Finding the share of Ga replaced by B that gives AlGa2InP4 (Amm2) a desired density

We want to find the share of Ga replaced by B at which AlGa2InP4 (Amm2) has a density of 3.62 g/cm³, to within 0.02 g/cm³, using r2SCAN calculations in VASP. Calculations are available only at the following settings: 0, 25, 50, 75 and 100 %.

A first calculation at 0 % yields 3.90 g/cm³. Starting at the limit of the range, the first run gave too high a value. The remaining settings all lie on one side of it. Of these, 50 % comes next. Its run gives 3.76 g/cm³. A linear estimate from the last two points puts the target near 100 %, so we run at 100 %, the closest setting, and obtain 3.55 g/cm³. From a linear estimate based on the last two runs, the target should be reached near 83 %. The closest setting we can use is 75 %, and it yields 3.66 g/cm³. Between 75 % and 100 % the result passes through 3.62 g/cm³, but no available setting lies close enough to it. The best we can offer is 75 %, which gives 3.66 g/cm³. If the results change linearly between the two settings, the target would be met at about 84 %.